Which biaxial strain in the (0001) plane gives Mo2SeS3 (P3m1) a band gap of 0.709 eV? A deviation of up to 0.020 eV is accepted. The band gap is calculated with PBEsol in GPAW 26.7.0. The geometries come from an earlier relaxation with PBE+D3(BJ). Only -3, -1.5, 0, +1.5 and +3 % are open to calculation.

A first calculation at 0 % gives 0.636 eV.

The result lies below the target. Which way to move is not yet clear, so a second run follows at +1.5 %. It gives 0.485 eV.

The step went the wrong way. A run at -1.5 %, on the opposite side, gives 0.671 eV.

The last step went the right way, but not far enough. We go further, to -3 %, and get 0.718 eV.

At -3 % we have 0.718 eV, close enough to 0.709 eV. The search ends after four runs.

The exact value 0.709 eV would fall at roughly -2.71 %, by interpolation between runs.